Pressure required for a chosen density in Pt2Si (P6_3/mmc)

Using GPAW 26.7.0 at the PBEsol level, we searched for the pressure giving Pt2Si (P6_3/mmc) a density of 15.87 g/cm³, within 0.06 g/cm³. Only 0, 4, 8, 12 and 16 GPa can be used as settings for the runs.

The first run, at 4 GPa, gives 16.17 g/cm³.

The current value is too high. As pressure raises the density, 0 GPa is the sensible next step, and it gives 15.85 g/cm³.

Close enough to 15.87 g/cm³, so the search is complete.

Between the runs, an exact 15.87 g/cm³ corresponds to roughly 0.25 GPa.